This experiment determines, with PBE in VASP, the thickness of a film with (101) faces at which PtRh (P4/mmm) has a density of states near the Fermi level within 0.001 states/eV per atom of 1.922 states/eV per atom. The protocol allows calculations at 6.8, 11.3, 15.8 and 20.3 Å and at no intermediate or further settings.

An initial run at 20.3 Å returns 1.904 states/eV per atom. Since the result at the extreme setting was already too low, the search continues on the one remaining side with 11.3 Å, which gives 1.924 states/eV per atom. Between 11.3 Å and 20.3 Å the result passes the target. The intermediate setting 15.8 Å gives 1.922 states/eV per atom. This meets the target of 1.922 states/eV per atom within the tolerance, and the search stops here.